The band gap of GaInS2 (P6_3mc) is to be brought to 0.87 eV, within 0.06 eV, by choosing the number of layers. Calculations use optB88-vdW in SIESTA. Structure relaxation had been done separately with r2SCAN+D3(BJ). Only the settings 1, 2, 3 and 4 layers are available for calculation.

Run 1 is at 3 layers and gives 1.14 eV. The value is too high. The direction is not yet known, so a further run is made at 4 layers. It yields 0.83 eV. This is within the tolerance. The search is complete.